Which pressure sets the lattice parameter b of Ti7C2N5 (C2/m) to a given value

The aim is the pressure at which Ti7C2N5 (C2/m) has a lattice parameter b of 2.991 Å (tolerance 0.002 Å). Runs were done with r2SCAN in VASP. The setting can only take the values 0, 4, 8 and 12 GPa.

First run, at 0 GPa: 3.016 Å. Current result: too high. Pressure usually shortens the lattice parameters, so the correction points one way, and 8 GPa is the next run. It gives 2.990 Å. That is within the tolerance of the target, so the search stops here after two runs. For exactly 2.991 Å, interpolation between the runs gives about 7.69 GPa.